Among 9 crystals that contain magnesium, we look for one whose band gap comes to 5.109 eV, allowing 0.070 eV either way. We calculate the band gap with r2SCAN+rVV10 in VASP, one crystal at a time. These calculations did not relax the structures themselves. The structures had already been relaxed with r2SCAN. We already know the mean atomic mass of every candidate. It is shown in the table below.

```
candidate	structure	mean atomic mass (u)
Mg2ZnHgTe2S2	Fmm2	79
MgZn3O4	Pc	36
Mg2ZnHgS4	I-42m	55
NaMgSb	P4/nmm	56
MgCu2S2	I4/mmm	43
Mg2Zn3O5	Imm2	32
MgZr3	I4/mmm	74
MgSiN2	R-3m	20
MgZn2CdO4	Amm2	41
```

Earlier calculations on crystals that contain magnesium show a trend that guides our choice: crystals of this kind with a higher mean atomic mass mostly have a smaller band gap.

We start with Mg2ZnHgTe2S2, whose band gap comes out as 1.306 eV.

Since the value is too low, a crystal with a lower mean atomic mass is chosen next. This is Mg2Zn3O5, with 32 u, and it gives 1.878 eV.

Too low, so next comes MgSiN2 with a lower mean atomic mass of 20 u, giving 5.077 eV.

We can stop here: this crystal meets the target of 5.109 eV.